Matching a required effective electron mass within a set of crystals that contain oxygen

Which of 12 crystals that contain oxygen has an effective electron mass of 0.39 mₑ, within 0.06 mₑ? This was determined by calculating the effective electron mass of one candidate at a time in GPAW with PBEsol.

Earlier calculations provide band gap for all candidates, as summarised below.

```
candidate	structure	band gap (eV)
SiGeCO6	P2	4.16
TiHgO3	Imma	1.36
MgAl4PbO8	F-43m	1.94
K3AuO	Pm-3m	0.49
SiO2	Ima2	5.73
Hf3GeO8	C2/m	2.37
BaSr2Ti3O9	Cmmm	1.81
Hf2TiSnO8	P3m1	3.81
BaSrZrTiO6	F-43m	2.39
KNO3	R3m	3.03
Zr2HfSnO8	P-1	2.62
SiSn3O8	Immm	1.50
```

Previous results on crystals that contain oxygen were used as a guide. For these, a larger band gap has mostly been accompanied by a larger effective electron mass.

For Zr2HfSnO8, taken as the first candidate, 0.55 mₑ is obtained.

Too high a value is obtained, so the search moves to a smaller band gap. Hf3GeO8, at 2.37 eV, gives 0.53 mₑ.

The value is too high. A candidate with a smaller band gap, MgAl4PbO8 at 1.94 eV, was calculated next and yields 1.83 mₑ.

The result for MgAl4PbO8 moved away from the target, against the rule of thumb, so band gap is evidently not all that matters. The search is continued. To bring the result down, K3AuO was tried, having a smaller band gap of 0.49 eV. It gives 0.34 mₑ.

This crystal is thus the one that was sought, found after four runs.